One of 12 crystals of three elements is to be identified whose density comes to 3.778 g/cm³, within 0.300 g/cm³. The candidates are calculated in turn with PBE in GPAW.

The candidates are listed below with their mean atomic mass, which is known beforehand.

| candidate | structure | mean atomic mass (u) |
|---|---|---|
| GaCuSe2 | P4/mmm | 72.80 |
| CuAgSn | I4/mmm | 96.71 |
| HfPdGe2 | I4/mcm | 107.54 |
| Al4As3P | Pc | 45.46 |
| LiAuSn | P6_3/mmc | 107.54 |
| SrZrO3 | I4/mcm | 45.37 |
| Sn2SN2 | P6_3/mmc | 59.50 |
| Cu2Ag3Au3 | P-4m2 | 130.20 |
| TiTaN2 | P-6 | 64.21 |
| Si5GeSn4 | Cm | 68.79 |
| NaFeN | P6_3mc | 30.95 |
| Ga4SbAs3 | Pmm2 | 78.18 |

For crystals of three elements, previous calculations indicate that the density is mostly higher where the mean atomic mass is higher. The candidates are selected on this basis.

SrZrO3 is calculated first and gives 5.335 g/cm³. Since the value is too high, the search moves to a lower mean atomic mass and takes NaFeN (30.95 u), which yields 3.961 g/cm³. This is the crystal that was looked for, and the search stops here.